The search covers 14 crystals of space group Cmm2 that contain carbon. The goal is a lattice parameter c within 0.050 Å of 5.981 Å, computed with r2SCAN in VASP 6.6.1 for one candidate after another.

Known values of mean atomic mass for all candidates:

| candidate | mean atomic mass (u) |
|---|---|
| HfSi3Ge2C2 | 54.0 |
| Zr3TaGe2C2 | 78.0 |
| Si2GeC | 35.2 |
| TaSi3Ge2C2 | 54.3 |
| Si3Ge2SnC2 | 46.5 |
| Zr3Ge2PbC2 | 81.3 |
| Ta3Ge2PbC2 | 114.9 |
| Mo3Ge2PbC2 | 83.0 |
| Si5GeC2 | 29.6 |
| Zr3NbGe2C2 | 67.0 |
| Hf3Ge2PbC2 | 114.0 |
| Si3Ge2PbC2 | 57.6 |
| ZrSi3Ge2C2 | 43.1 |
| NbSi3Ge2C2 | 43.3 |

Earlier results for crystals of space group Cmm2 that contain carbon show that those with a higher mean atomic mass mostly have a larger lattice parameter c. This guides the choice. Si3Ge2PbC2 is calculated first and gives 5.374 Å. This is too low, so the next candidate has a higher mean atomic mass: Mo3Ge2PbC2, at 83.0 u. It gives 5.758 Å. The result lies below the target. A crystal with a higher mean atomic mass comes next, Hf3Ge2PbC2 (114.0 u), and gives 5.936 Å. This crystal is the match, and the search concludes.